Selecting crystals that contain potassium by band gap

Which of 11 crystals that contain potassium has a band gap of 1.37 eV, within 0.20 eV? Candidates are calculated one after another with HSE06@PBE in GPAW 26.7.0. The geometries used here come from an earlier relaxation with PBEsol. Each candidate's mean atomic mass, known beforehand, is given in the following table.

```
candidate             mean atomic mass (u)
K2PdCl4 (P4/mmm)                     46.63
K2MgCl4 (I4/mmm)                     34.90
KClO3 (P2_1/m)                       24.51
K2Se3 (Cmc2_1)                       63.02
K8SiSn3O12 (Pm)                      37.04
K3MoCl6 (Fm-3m)                      42.59
K2NbSbO6 (Pmm2)                      38.89
K2NaInF6 (Fm-3m)                     33.00
CsKAgBiI5Br (Imm2)                  120.33
K2SiO3 (Cmc2_1)                      25.71
RbKTe (half-Heusler)                 84.06
```

Within crystals that contain potassium, earlier results link a higher mean atomic mass to a smaller band gap in most cases, which guides the choice of candidates.

The first candidate is K2NaInF6, with a band gap of 7.67 eV. Too high a value calls for a higher mean atomic mass. The candidate CsKAgBiI5Br, with 120.33 u, is calculated next and gives 1.39 eV. This crystal matches the target of 1.37 eV and is the one that was looked for. The search ends after two runs.